Candidates from a set of 8 crystals of space group C2 are calculated one at a time with PBE in CP2K 2026.2, until one shows an effective electron mass of 0.179 mₑ within 0.030 mₑ. A relaxation with PBEsol provides the crystal structures used here.

We collect the band gap of the candidates, taken from earlier calculations, in the following table.

| candidate | band gap (eV) |
|---|---|
| ZnCd2S3 | 1.4 |
| ZnGa2Se2S2 | 1.8 |
| Hf2Si3PbN8 | 1.6 |
| Li4YTaO6 | 4.1 |
| Al2In2S5O | 0.8 |
| Li2TaNbO6 | 3.8 |
| Hf3Si3N8 | 1.8 |
| ZnGa4CdSe8 | 1.1 |

In earlier results for crystals of space group C2, the effective electron mass is mostly larger where the band gap is larger. This guides which candidate we examine next. Starting with Li4YTaO6, we find an effective electron mass of 0.853 mₑ. The value exceeds the target, and we choose ZnGa2Se2S2, whose band gap is smaller at 1.8 eV. It gives 0.178 mₑ. With this result, the search finds the crystal that matches the target of 0.179 mₑ.